This search looks for the strain along [111] under uniaxial stress that gives Si3SnC4 (P-43m) a mean nearest-neighbour distance of 1.9347 Å, allowing 0.0009 Å. All runs are done in MACE with MACE-MPA-0. The available settings are restricted to -1.6, -0.8, 0, +0.8 and +1.6 %.

Starting point: -0.8 %, with a result of 1.9423 Å. -1.6 % is chosen next because the value so far is too high and stretching a crystal usually moves its atoms apart. It gives 1.9351 Å. That lies within the tolerance, so no further run is needed. Total: two runs.